We now ask at which pressure the lattice parameter b of LaGa2Ni (Cmmm) reaches 16.7852 Å, to within 0.0200 Å, and we answer this with calculations using LDA in CP2K 2026.2. The calculations, however, can be carried out only at 0, 3, 6 and 12 GPa, so any answer has to come from among these settings.

Our first run is made at 0 GPa and returns 17.2069 Å. So far the result is too high. Physics tells us that pressure usually shortens the lattice parameters, and following that hint we move to 3 GPa, where the value comes out at 17.0800 Å. Fitting a straight line to the last two points, we expect the target at about 10.0 GPa, so the next run is at 12 GPa, the nearest available setting. It yields 16.7815 Å. Since this is within the tolerance of the target, the search ends at this point.